## Search over strain along [110] under uniaxial stress for the minimum optical phonon frequency of GeO2 (rutile)

At which strain along [110] under uniaxial stress does the minimum optical phonon frequency of GeO2 (rutile) reach 166.83 cm⁻¹, within 0.50 cm⁻¹? Calculations with r2SCAN+D3(BJ) in the unnamed plane-wave code answer this. Runs are available only at -2, -1, 0, +1 and +2 %.

At 0 %, the first result is 164.30 cm⁻¹. Too low, but the direction is not yet known, so the next run is at +1 %. It gives 166.72 cm⁻¹. This meets the target of 166.83 cm⁻¹ within the tolerance, and the search stops after two runs.